# The number of layers at which PtS2 (CdI2 type) reaches a desired band gap

To find where the band gap of PtS2 (CdI2 type) comes to 1.844 eV, within 0.070 eV, we vary the number of layers and calculate each setting with PBE+D3(BJ) in VASP. Only the settings 1, 2, 3 and 4 layers are available for calculation.

We start at 3 layers and obtain 0.589 eV. That is too low, and one run does not show which way to go, so we try 1 layer. It gives 1.818 eV. That meets the target of 1.844 eV within the tolerance, so no further runs are needed.